**Screening crystals that contain hafnium by mean nearest-neighbour distance**

There are 14 crystals that contain hafnium to choose from. We want one whose mean nearest-neighbour distance is 1.92 Å, to within 0.03 Å. The mean nearest-neighbour distance is calculated for each candidate in turn, with VASP at the PBEsol level. Each candidate comes with a known mean atomic mass, shown here.

```
candidate,structure,mean atomic mass (u)
Hf3W2C5,I-4m2,96.3
HfTaC2,C2/m,95.9
ZrHfO4,Cm,55.6
ZrHfV2Re2,Pmma,124.0
ZrHfGe2O8,Amm2,45.2
YHf2InO7,C2,61.2
HfTaC2,P-4m2,95.9
SrHfSe3,cubic perovskite,100.6
HfCo3C,Pm-3m,73.5
Zr2HfTiN4,Cccm,58.1
ZrHf4N5,R-3m,87.5
Hf2Ir,I4/mcm,183.1
ZrHfTi2O8,P-4m2,41.1
HfCu2HgS4,I-42m,79.3
```

We pick candidates using earlier results for crystals that contain hafnium. In that group, mean atomic masses and mean nearest-neighbour distances mostly rise together.

1. The first candidate is Zr2HfTiN4. Its mean nearest-neighbour distance comes out as 2.20 Å.
2. This is too high. So we pick a crystal with a lower mean atomic mass: ZrHfGe2O8, at 45.2 u. It gives 1.94 Å.

This crystal meets the target of 1.92 Å within the tolerance. We stop here, after two runs.